Among 12 crystals that contain nickel, I looked for one with a density of 10.4 g/cm³ within 0.2 g/cm³, calculating the density with PBE in VASP for one candidate at a time.

For all candidates the mean atomic mass is available beforehand. I list it in the following table.

```json
[
  {"candidate": "NiO", "structure": "R-3m", "mean atomic mass (u)": 37.35},
  {"candidate": "NiIrSi4", "structure": "C2/m", "mean atomic mass (u)": 60.54},
  {"candidate": "Mn2Fe3CoNi4", "structure": "P4mm", "mean atomic mass (u)": 57.11},
  {"candidate": "MnFeNi", "structure": "I4mm", "mean atomic mass (u)": 56.49},
  {"candidate": "FeNiSn2", "structure": "P6/mmm", "mean atomic mass (u)": 87.99},
  {"candidate": "Sc2InNi2", "structure": "P4/mbm", "mean atomic mass (u)": 64.42},
  {"candidate": "NiAg2Pd", "structure": "Pmmm", "mean atomic mass (u)": 95.21},
  {"candidate": "FeCo2Ni", "structure": "Cmmm", "mean atomic mass (u)": 58.10},
  {"candidate": "NiPtRu2", "structure": "P4mm", "mean atomic mass (u)": 113.98},
  {"candidate": "AlCoNi", "structure": "half-Heusler", "mean atomic mass (u)": 48.20},
  {"candidate": "Ni6Pt2Si7Ge", "structure": "Pm", "mean atomic mass (u)": 63.22},
  {"candidate": "AlCoNi2", "structure": "R3m", "mean atomic mass (u)": 50.83}
]
```

Within crystals that contain nickel, earlier calculations show that the density mostly rises together with the mean atomic mass, such that a higher mean atomic mass means a higher density. The search followed this trend. I began with FeCo2Ni and found a density of 8.7 g/cm³. This is too low, so I turned to a crystal with a higher mean atomic mass: Sc2InNi2, whose mean atomic mass is 64.42 u. It gave 6.2 g/cm³. With Sc2InNi2, the value went the wrong way, despite the rule of thumb. I conclude that the mean atomic mass is not all that counts, and I continued with the remaining candidates. Since the result is below the target, the next candidate was NiPtRu2, with a higher mean atomic mass of 113.98 u. This gave 13.9 g/cm³. Drawing a straight line through the two most recent points, I expect the target at a mean atomic mass of roughly 91.45 u. I therefore calculated FeNiSn2, whose mean atomic mass of 87.99 u is the closest left, and obtained 8.2 g/cm³. A linear estimate from the last two results places the target near a mean atomic mass of 98.02 u. The nearest remaining candidate is NiAg2Pd, with 95.21 u, which gave 10.3 g/cm³. This agrees with 10.4 g/cm³ within the tolerance, so no further candidates needed to be examined.